Using MACE-MPA-0 in MACE, we search 11 crystals of space group Pmn2_1 for one with a volume per atom of 10.89 Å³, allowing a deviation of 0.20 Å³. Candidates are calculated one at a time. The table below lists the mean atomic mass of each candidate, which is already known.

```
candidate  mean atomic mass (u)
CoRuSiGe                     65
PtIrSiGe                    122
NiRuSi2                      54
InPt2As                     145
Zn3WN4                       55
VWC                          82
CoPtB2                       69
Mn2AlB                       37
ZrNiGe2                      74
HfPtSi2                     107
PdRuSi2                      66
```

Earlier results for crystals of space group Pmn2_1 show that those with a higher mean atomic mass mostly have a larger volume per atom. We use this to guide the choice of the next candidate.

For ZrNiGe2, the first candidate, the calculated volume per atom is 16.36 Å³. That is too high. Moving to a lower mean atomic mass, we take Mn2AlB, whose mean atomic mass is 37 u. Its result is 10.92 Å³. That is close enough to 10.89 Å³, and the search among the crystals is complete.